Here we search 12 crystals that contain silicon for a formation energy of -0.630 eV/atom within 0.100 eV/atom. We run MACE-MPA-0 calculations in MACE 0.3.16, one candidate after the other.

The following table gives the volume per atom for each candidate, as obtained in earlier calculations.

| candidate | structure | volume per atom (Å³) |
|---|---|---|
| Si5Ge2Sn3 | Cm | 24.796 |
| PdIrSi2 | Pmn2_1 | 14.660 |
| CoNi5Ir2Si8 | Pm | 12.678 |
| Ta3SiGe5 | C2 | 15.864 |
| ZrHfTiSiO8 | I-4 | 10.600 |
| HfSi2SnO8 | I-4 | 9.998 |
| SiGe2SnO8 | Cmmm | 9.944 |
| HfSi4Ge3O16 | P1 | 17.340 |
| NbRuSi | half-Heusler | 17.736 |
| Co4IrSi10 | I4/mmm | 13.463 |
| InFe2Co4Si | R-3m | 12.193 |
| Mg2SiO4 | P6_3mc | 11.008 |

Among crystals that contain silicon, a larger volume per atom has mostly gone with a higher formation energy in earlier results. This tells us where to look first.

The search starts at SiGe2SnO8, and the formation energy we obtain is -1.989 eV/atom. Too low. We therefore choose Ta3SiGe5, with a larger volume per atom of 15.864 Å³, and obtain -0.260 eV/atom. From the last two results, a straight line suggests a volume per atom of roughly 14.597 Å³. Among the candidates still open, PdIrSi2 is closest with 14.660 Å³. It gives -0.633 eV/atom. So this crystal fits the target within the tolerance, and we stop here.